Calculations with r2SCAN in VASP 6.6.1 are used to answer one question: at which biaxial strain in the (001) plane does Ti5SiN8 (F-43m) reach a strain normal to the plane of -1.027 %, within 0.200 %? The available settings are limited to -2, -1, +1 and +2 %. Other settings cannot be computed.

At -2 %, the starting point, the value comes out as 1.791 %. Here the result is too high. Since a crystal that is stretched in a plane usually gets thinner across it, we can tell where to look rather than guess. The next run uses +1 %, and it yields -0.913 %. This is within the tolerance of the target, so the search ends after two runs.